Which of 10 crystals of space group C2/m has a maximum zone-centre phonon frequency without LO shift of 219.64 cm⁻¹, within 20.00 cm⁻¹? We calculate the maximum zone-centre phonon frequency without LO shift with PBEsol in the unnamed plane-wave code, one candidate at a time.

Earlier calculations give the volume per atom of each candidate:

| candidate | volume per atom (Å³) |
|---|---|
| Cu2AuSn3 | 19.7 |
| Ga2HgSe2 | 26.3 |
| Al4SnO8 | 10.6 |
| CdSn5S6 | 23.2 |
| VW3Si6Ge2 | 13.6 |
| YGaO3 | 13.4 |
| Ca5SeS4 | 22.9 |
| Ga3InN4 | 10.3 |
| Sc2S3 | 20.6 |
| Ca2LaTaO6 | 14.1 |

In crystals of space group C2/m, a larger volume per atom usually comes with a lower maximum zone-centre phonon frequency without LO shift, according to earlier results. The search relies on this.

The search begins with Sc2S3, whose maximum zone-centre phonon frequency without LO shift is 369.34 cm⁻¹. Since the value is too high, we choose CdSn5S6, whose volume per atom is larger at 23.2 Å³. Its result is 228.27 cm⁻¹. The result matches the target of 219.64 cm⁻¹ within the tolerance. This is the crystal the search looks for.